We want to find, among 13 crystals of space group Cm, one whose formation energy is -1.03 eV/atom to within 0.03 eV/atom. Each candidate is calculated in turn with PET-MAD-S 1.6+D3(BJ) in UPET 0.3.1. The table below collects the volume per atom for every candidate, taken from earlier calculations.

| candidate | volume per atom (Å³) |
|---|---|
| In4SbAs2P | 28.8 |
| Bi2Sb4Te7Se2 | 32.2 |
| Bi4Te3S3 | 30.1 |
| Sc4AlGa2InN8 | 10.5 |
| Mo3Se2S4 | 18.8 |
| Sn2SeS3 | 23.7 |
| WMo2S6 | 17.8 |
| In4TeSe2S | 30.1 |
| Hg4Se3S | 26.7 |
| Sb6Te4Se4S | 29.4 |
| AlGaSe3 | 22.2 |
| Ga6TeSe3S2 | 24.4 |
| GaIn5Se6 | 28.5 |

To pick candidates, we rely on what earlier results for crystals of space group Cm show: those with a larger volume per atom mostly also have a higher formation energy. For Sc4AlGa2InN8, the first candidate, the calculation yields -1.38 eV/atom. Below target. The next choice is WMo2S6, with a larger volume per atom of 17.8 Å³. Its result is -1.05 eV/atom. This crystal meets the tolerance, and the search closes after two runs.